The aim is to find the biaxial strain in the (010) plane at which the strain normal to the plane of MnSiN2 (Pna2_1) reaches 0.5 %, within 0.1 %. This is determined with PET-OMat-S calculations in UPET 0.3.1. Runs are available at -1, -0.5, +0.5 and +1 % and at no intermediate or further settings.

At +0.5 %, the first calculation gives -0.5 %.

Because a crystal that is stretched in a plane usually gets thinner across it, a value that is too low indicates which side to search. The next setting was -1 %, and the result was 1.0 %.

A linear estimate from the last two results gives about -0.50 %. The closest setting that can be used is -0.5 %, and it gives 0.5 %.

The result is within the tolerance, which ends the search. In total, three runs were needed.